The question is which of 14 crystals of space group R3m that contain phosphorus has a formation energy of -0.4381 eV/atom, within 0.0200 eV/atom. The formation energy is calculated with PBEsol in Quantum ESPRESSO, one candidate at a time.

The mean atomic mass is already known for each candidate. It is listed below.

| candidate | mean atomic mass (u) |
|---|---|
| Ga7P5N2 | 48 |
| In7P3N4 | 68 |
| Ga2Sb3P5 | 66 |
| Ga3InP4 | 56 |
| Al7P3N4 | 24 |
| Al4GaP5 | 33 |
| AlIn3Sb2P2 | 85 |
| Ga2SbP | 73 |
| Al3GaInP5 | 42 |
| AgBiPI | 119 |
| Hg2PBr | 128 |
| Al4AsP3 | 34 |
| CdSiP2 | 51 |
| Ga7P3N4 | 46 |

Among crystals of space group R3m that contain phosphorus, a higher mean atomic mass usually goes with a higher formation energy. The search uses this to pick the next candidate.

Candidate one is Al4AsP3. Its calculated formation energy is -0.5377 eV/atom. This is too low. So a crystal with a higher mean atomic mass is next: Ga7P3N4, with 46 u. It gives -0.2775 eV/atom. A linear estimate from the last two results points to a mean atomic mass near 39 u. The closest remaining candidate is Al3GaInP5 (42 u). Its result is -0.4505 eV/atom. This matches the target of -0.4381 eV/atom within the tolerance. The search ends with this crystal.